**Finding the strain along [100] under uniaxial stress at which Sr2MgMoO6 (I4/m) reaches a chosen minimum direct gap**

Calculations with HSEsol in the unnamed plane-wave code are used to find out which strain along [100] under uniaxial stress brings the minimum direct gap of Sr2MgMoO6 (I4/m) to 3.50 eV, to within 0.01 eV. The crystal structures used here had been relaxed beforehand with a different method, PBEsol. It should be kept in mind that runs are possible only at -2.4, -1.2, 0, +1.2 and +2.4 %.

At 0 %, the first calculation gives 3.57 eV. The value is above the target. Since a single run does not show the direction, a second run at +2.4 % is needed, and it gives 3.50 eV. This is within the tolerance of the target, so the search ends here.